# Tuning the density of In2Ag9Au (Cmmm) by strain along [100] under uniaxial stress

For In2Ag9Au (Cmmm), the strain along [100] under uniaxial stress is sought at which the density equals 10.680 g/cm³ within 0.005 g/cm³. All runs use PET-MAD-S 1.6 in UPET. Runs exist for -1.6, -0.8, 0, +0.8 and +1.6 % only.

The first run, at 0 %, gives 10.704 g/cm³.

So far the result is too high, and stretching a crystal usually lowers its density. The search therefore moves to +1.6 %, which gives 10.658 g/cm³.

Drawing a straight line through the two latest results puts the target near +0.83 %. At +0.8 %, the nearest setting, the result is 10.679 g/cm³.

The search is complete after three runs, since the result lies within the tolerance.